Finding the pressure that gives TiO2 (I4_1/amd) a chosen mean nearest-neighbour distance

For TiO2 (I4_1/amd), we search for the pressure that brings the mean nearest-neighbour distance to 1.9159 Å, allowing a deviation of 0.0010 Å. All runs use PET-OMAD-S in UPET. Only the following settings are available for runs: 0, 4, 8 and 12 GPa.

At 0 GPa, the starting point, the result is 1.9266 Å.

At this stage the value is too high. Physics helps with the next step: pressure usually brings the atoms closer together. We therefore choose 4 GPa, which gives 1.9159 Å. We have reached the target of 1.9159 Å within the tolerance, which ends the search.